The aim is to find the strain along [1-100] under uniaxial stress at which MoTe2 (P6_3/mmc) has a volume per atom of 25.650 Å³ to within 0.030 Å³. Each run is a vdW-DF-cx calculation in SIESTA 5.4.2. Calculations are available only at 0, +1.2, +2.4 and +3.6 %.

The search begins at 0 %, with a result of 25.135 Å³. The search moves to +1.2 %, because the value is too low and stretching a crystal usually gives it more volume. The result there is 25.313 Å³.

A linear estimate from the last two points gives about +3.5 %. The closest setting available, +3.6 %, gives 25.638 Å³. The tolerance is met, and the search concludes.

The table gives every run in the order of execution.

| strain (%) | volume per atom (Å³) |
|---|---|
| 0 | 25.135 |
| 1.2 | 25.313 |
| 3.6 | 25.638 |